I want the biaxial strain in the (001) plane at which the density of Mg2TiO4 (P4_122) reaches 3.680 g/cm³, within 0.009 g/cm³. I calculate it with LDA in VASP. I can only run the calculation at -4.5, -3, -1.5 and 0 %.

I start at 0 %. It gives 3.663 g/cm³. The value so far is too low. Since stretching a crystal usually lowers its density, I moved to -1.5 %, which gave 3.709 g/cm³. The search ends without a match. -1.5 % and 0 % are neighbouring settings whose results bracket 3.680 g/cm³, yet both miss the tolerance. I keep 0 % as the closest, at 3.663 g/cm³. Interpolating linearly, 3.680 g/cm³ would be reached at about -0.6 %.